Which of 11 crystals of space group P-6m2 that contain tellurium has a formation energy of -1.0288 eV/atom, within 0.0400 eV/atom? We calculated the formation energy with MACE-MPA-0 in MACE 0.3.16, one candidate at a time. The volume per atom of each candidate, known from earlier calculations, is listed in the following table.

```
candidate   volume per atom (Å³)
GaIn2BTe6                  30.42
HgPb5Te6                   43.49
La4P2Te3                   35.31
BaSrTi2Te6                 31.21
Ba3Te2Se                   42.02
Cu4TeSeS2                  16.95
Fe2TeSe                    17.40
YGaIn2Te6                  35.67
Cu3Te2Se                   24.12
Cr2TeSe                    21.35
Cd3Te2Se                   27.37
```

Earlier results establish a tendency within crystals of space group P-6m2 that contain tellurium: those with a larger volume per atom mostly have a lower formation energy. The candidates were chosen with this in mind. The calculation for Cu4TeSeS2, taken first, gives -0.0491 eV/atom. As the result exceeds the target, we turned to a crystal with a larger volume per atom, namely BaSrTi2Te6 (31.21 Å³), which yields -1.0403 eV/atom. The result lies within the tolerance, and this crystal is therefore the one sought.